The aim was to find which of 12 crystals of four elements has a mean nearest-neighbour distance of 2.4878 Å to within 0.0400 Å. Candidates were calculated one after another with VASP 6.6.1 at the PBE+D3(BJ) level.

Values of the mean atomic mass, available for all candidates beforehand, are collected below.

| candidate | structure | mean atomic mass (u) |
|---|---|---|
| GaIn3Se3S | P3m1 | 85.4 |
| Mo4Te2Se3S3 | P3m1 | 81.0 |
| TiWSeS3 | P3m1 | 67.8 |
| CuTe2C2N2 | C2/m | 53.0 |
| ScCuPCl | R3m | 43.7 |
| VInP2Cl2 | Cm | 49.8 |
| LiNbNCl | P-6m2 | 37.3 |
| TaGaAs2Br2 | Pm | 93.4 |
| NbWBr2N2 | Cm | 77.4 |
| GaB5Sb2N4 | Amm2 | 35.3 |
| In6TeSe4S | Cm | 97.0 |
| Pt2Re2SeS7 | P3m1 | 88.8 |

For crystals of four elements, earlier results indicate that the mean nearest-neighbour distance is mostly larger when the mean atomic mass is higher. This relation was applied in selecting the candidates. The search was started with TaGaAs2Br2, giving 2.5921 Å. The result lay above the target. Accordingly, a candidate with a lower mean atomic mass was selected, namely GaIn3Se3S (85.4 u), which gave 2.5862 Å. A crystal with a lower mean atomic mass was required, since the result was too high. For Mo4Te2Se3S3, with 81.0 u, the calculation yielded 2.5112 Å. With this value, the crystal sought was found, and no further candidates were examined.